Question: which of 9 crystals that contain germanium reaches a minimum direct gap of 0.71 eV, within 0.10 eV? I answer it one calculation at a time, with TPSS in VASP 6.6.1. All structures had been relaxed with LDA first.

Each candidate with its known mean atomic mass:

| candidate | structure | mean atomic mass (u) |
|---|---|---|
| Si3Ge3N8 | Pm | 30 |
| Ge3N4 | P6_3/m | 39 |
| Si3Ge5 | R3m | 56 |
| SiGeO4 | I4_1md | 27 |
| Ge3N4 | I-43d | 39 |
| WSiGeO6 | P2 | 42 |
| Si14GeSn | P-42m | 37 |
| Ge3N4 | Fd-3m | 39 |
| GeO2 | rutile | 35 |

My choice follows earlier results for crystals that contain germanium, in which the minimum direct gap is mostly smaller where the mean atomic mass is higher.

First candidate: Ge3N4 (P6_3/m). Result: 2.29 eV. The result is above the target, so the next pick has a higher mean atomic mass. That is Si3Ge5, with 56 u, and it gives 0.71 eV. Si3Ge5 meets the target with 0.71 eV.